# The mean nearest-neighbour distance of FeSi (P2_13) as a function of strain along [001] under uniaxial stress, with a search for a target value

Here I determine, with PBE calculations in VASP, the strain along [001] under uniaxial stress at which FeSi (P2_13) has a mean nearest-neighbour distance of 2.275 Å within 0.001 Å. The available settings are -3, -2, -1 and 0 %, and I have no runs between them.

Starting at 0 %, I get 2.277 Å. The value so far is too high. Since stretching a crystal usually moves its atoms apart, I moved to -2 %, which gave 2.272 Å.

The last two runs, joined by a straight line, point to about -0.8 %. I take -1 % as the nearest setting and obtain 2.274 Å. This falls within the tolerance, so I ended the search.